**The biaxial strain in the (0001) plane at which TiSnSe4 (P3m1) attains a prescribed mean nearest-neighbour distance**

At which biaxial strain in the (0001) plane does TiSnSe4 (P3m1) reach a mean nearest-neighbour distance of 2.651 Å, within 0.001 Å? This is answered with PBE+D3(BJ) calculations in GPAW. Only the settings -1, 0, +1 and +2 % are available for calculation.

Starting at 0 %, the result is 2.634 Å. The last result was too low. The relevant physical fact is that stretching a crystal usually moves its atoms apart. Accordingly, +2 % was chosen next. This run gave 2.651 Å. This is within the tolerance. The search is complete.